For 14 crystals of three elements, the task is to find one whose effective electron mass equals 0.33 mₑ within 0.03 mₑ, by calculating the effective electron mass of single candidates in VASP with mBJ. These calculations start from structures relaxed with a different method, PBE.

Values of minimum direct gap from earlier calculations are given for all candidates in the following table.

| candidate | structure | minimum direct gap (eV) |
|---|---|---|
| MgSiO3 | Ibam | 7.502 |
| Y3AlO6 | R3 | 6.159 |
| Al4As3P | I-42m | 2.248 |
| HgSiO3 | C2/m | 1.655 |
| HfGeO4 | Cmmm | 3.224 |
| Al3InO6 | Cm | 5.120 |
| Sr2Ta2O7 | Fd-3m | 2.360 |
| YAgO2 | R-3m | 3.642 |
| RbBiO2 | R-3m | 2.634 |
| Cd2B2O5 | P-1 | 4.708 |
| Zr3HfO8 | Amm2 | 5.161 |
| LuGa3O6 | Cm | 4.499 |
| Sc5AlN6 | R3 | 2.682 |
| Ga5As4P | I-4 | 1.494 |

The choice of candidates is guided by earlier results for crystals of three elements, in which a larger minimum direct gap mostly goes with a larger effective electron mass. Starting with Sc5AlN6, a value of 0.64 mₑ was obtained. Since the value was above the target, Ga5As4P was tried next, with a smaller minimum direct gap of 1.494 eV. The result was 0.09 mₑ. Joining the last two results by a straight line, the target corresponds to a minimum direct gap of approximately 2.012 eV. The calculation for Al4As3P, the nearest remaining candidate at 2.248 eV, gave 0.35 mₑ. The target is met by Al4As3P, at 0.35 mₑ. The search required three runs.